## Finding the strain along [100] under uniaxial stress at which HfNiSi2 (Pmn2_1) has the wanted transverse strain

We want to find the strain along [100] under uniaxial stress at which the transverse strain of HfNiSi2 (Pmn2_1) comes to 0.3 %, to within 0.1 %, using PBE calculations in VASP 6.6.1. The calculations can be done at -1.5, -0.75, +0.75 and +1.5 % and at no other settings.

The first run, at +0.75 %, gives -0.3 %.
Our current value was too low. Physics helps here: a crystal that is stretched in one direction usually shrinks across it. That fixes the side of the next setting, -1.5 %, and the run there gave 0.6 %.
From a linear estimate through the last two points, the target lies near -0.75 %. We ran the closest available setting, -0.75 %, and obtained 0.3 %.
This lies close enough to the target value of 0.3 %, so no further runs are needed.

The following table gives every run from this report, listed in the order in which it was done.

| strain (%) | transverse strain (%) |
|---|---|
| 0.75 | -0.3 |
| -1.5 | 0.6 |
| -0.75 | 0.3 |